The question was which share of Ba replaced by Sr brings the band gap of BaClF (P4/nmm) to 6.87 eV, give or take 0.02 eV. I answered it with HSE06@PBE runs in GPAW. All crystal structures come from an earlier relaxation with PBE. Keep in mind that the settings are limited to 0, 25, 50, 75 and 100 %.

The first run, at 50 %, gave 7.09 eV.

The value was too high. With one point I didn't know the direction, so I tried 25 %. That gave 6.92 eV.

The step helped but fell short. So I went further, to 0 %. That gave 6.86 eV.

This lies within the tolerance of the target. The search took three runs.

Between the runs, an interpolation puts exactly 6.87 eV near 4.2 %.